# Search over biaxial strain in the (100) plane for a chosen volume per atom of MgZn2O3 (Cm)

The question is at which biaxial strain in the (100) plane the volume per atom of MgZn2O3 (Cm) reaches 12.203 Å³, within 0.020 Å³. This is answered by calculations with PBEsol in VASP 6.6.1. Runs can only be performed at the following settings: 0, +1.2, +2.4 and +3.6 %.

The initial run was done at 0 % and yields 11.857 Å³.

The value so far is too low. Since stretching a crystal usually gives it more volume, the next run uses +1.2 %, which gives 11.977 Å³.

The linear estimate based on the last two points is about +3.5 %. Since +3.6 % is the nearest setting that can be used, it was run next and yields 12.214 Å³.

With this, the tolerance is satisfied and the search was stopped.

Each of the runs discussed above is collected in the table that follows, ordered as they were run.

| strain (%) | volume per atom (Å³) |
|---|---|
| 0 | 11.857 |
| 1.2 | 11.977 |
| 3.6 | 12.214 |